The search covers 12 crystals of space group P6_3/mmc. Sought: a net spin moment per atom of 0.35 μB within 0.08 μB, calculated with PBEsol in VASP 6.6.1, one candidate per run. Volume per atom of each candidate, from earlier calculations:

```
candidate	volume per atom (Å³)
MnCoSi	10.885
MnAlPt	14.075
EuAgBi	26.497
YVO3	12.227
MnNi2Sb	14.061
EuAgAs	22.257
FeTe	18.794
EuAgSb	25.127
FeWN2	9.298
CrCoSi	11.061
ScFe2	13.300
Cr4AlN3	9.655
```

Guide for the search: in crystals of space group P6_3/mmc, earlier results pair a larger volume per atom mostly with a larger net spin moment per atom.

First run on FeTe: 1.11 μB. The result is too high. The next candidate is YVO3, with a smaller volume per atom of 12.227 Å³. It gives 0.34 μB. This crystal meets the target within tolerance, found after two runs. End of search.